The aim was a density of 6.88 g/cm³ for KLiTa2O6 (R3), within 0.04 g/cm³, by adjusting the pressure. All runs were MACE-MPA-0 calculations in MACE 0.3.16. Bear in mind that the only settings available for runs are 0, 3, 6 and 9 GPa.

Starting at 0 GPa, I obtained 6.51 g/cm³.
Because pressure raises the density, a value that is too low tells you which side of the range to search. I therefore went to 6 GPa and got 6.96 g/cm³.
As the target is bracketed by the runs at 0 GPa and 6 GPa, I chose a point in between, 3 GPa, which gave 6.75 g/cm³.
None of the available settings gets within the tolerance. The target of 6.88 g/cm³ sits between the results for 3 GPa and 6 GPa, adjacent settings, and the better of them is 6 GPa with 6.96 g/cm³. A linear interpolation suggests the target would be reached at about 4.9 GPa.